## Finding the strain along [001] under uniaxial stress that gives Cs3Rb2I3Br2 (I4/mmm) a set volume per atom

UPET 0.3.1 calculations with PET-OMAD-S guide the search. The target is a volume per atom of 49.958 Å³ for Cs3Rb2I3Br2 (I4/mmm), within 0.050 Å³. We vary the strain along [001] under uniaxial stress. We restrict the search to the settings we can compute, which are 0, +0.8, +1.6 and +2.4 %.

The first run, at +2.4 %, gives 50.245 Å³. Our current result is too high. Because stretching a crystal usually gives it more volume, we choose +1.6 % next. That run gives 49.934 Å³.

That is close enough to 49.958 Å³, and we stop here after two runs. The runs bracket the target. Interpolation places exactly 49.958 Å³ near +1.662 %.